# Which of the crystals that contain tantalum has the wanted formation energy

Goal: a formation energy of −0.56 eV/atom, within 0.06 eV/atom, among 13 crystals that contain tantalum. The formation energy comes from PBEsol calculations in Quantum ESPRESSO 7.5, one candidate at a time. The volume per atom of each candidate is known from earlier calculations and is listed below.

```
candidate              volume per atom (Å³)
TaNb5 (F-43m)                        18.147
TaW2Mo (Cmm2)                        15.971
Ta3Nb2N5 (Cm)                        10.634
TaPt6SiGe (P-6)                      15.415
Ta6NbC7 (R-3m)                       10.944
Ta2In3 (P4/m)                        19.458
Ti2TaSi3C6 (P3m1)                    11.724
TaVN2 (P321)                         10.231
TiTa2WSi4Ge4 (C222)                  14.762
TaNb (CsCl type)                     17.555
TaRuSb (half-Heusler)                19.152
Ti2TaNi3Ge3 (Amm2)                   13.604
La2TaNbO8 (C2)                       13.496
```

For crystals that contain tantalum, earlier results suggest that a larger volume per atom mostly goes with a higher formation energy, and the choice of candidates follows this. I start with Ta3Nb2N5, which gives −1.37 eV/atom. That is too low, so the next candidate should have a larger volume per atom: Ti2TaNi3Ge3, with 13.604 Å³. It gives −0.63 eV/atom. The value falls short, so I move to TiTa2WSi4Ge4, where the volume per atom is larger (14.762 Å³). It gives −0.36 eV/atom. Summary after three runs: the search found no crystal. With −0.56 eV/atom as the target, the search rule and the results in hand place the wanted volume per atom between 13.604 Å³ and 14.762 Å³, and no remaining candidate has a value there. The closest result was −0.63 eV/atom, for Ti2TaNi3Ge3.